A series of WC calculations with SIESTA was used to identify the strain along [001] under uniaxial stress at which the volume per atom of Hf2TiN3 (C2/m) comes to 10.73 Å³, within 0.01 Å³. Calculations are available only at the following settings: -3, -2, -1 and 0 %.

At -1 %, the calculation gives 10.83 Å³. It is known that stretching a crystal usually gives it more volume. As the value so far was too high, the search moved to -3 %, where the result was 10.72 Å³. The result is within the tolerance, so no further runs were required. By interpolation, the setting that would give exactly 10.73 Å³ is estimated at about -2.82 %.